## Adjusting the density of ZrHfTi2O8 (Cm) by biaxial strain in the (001) plane

The aim is to find the biaxial strain in the (001) plane at which the density of ZrHfTi2O8 (Cm) reaches 5.458 g/cm³, within 0.008 g/cm³. This is determined by calculations with PBEsol in VASP. Runs can be carried out at -2.4, -1.6, -0.8 and 0 % only.

An initial calculation at -2.4 % yields 5.476 g/cm³.

The present value is too high. As stretching a crystal usually lowers its density, the appropriate next setting is -1.6 %. The calculation at this setting gives 5.434 g/cm³.

For the neighbouring settings -2.4 % and -1.6 %, the calculated values enclose the target of 5.458 g/cm³. Neither is within the tolerance, so the search closes without a result. The closest value, 5.476 g/cm³, belongs to -2.4 %, and a linear estimate places the target near -2.06 %.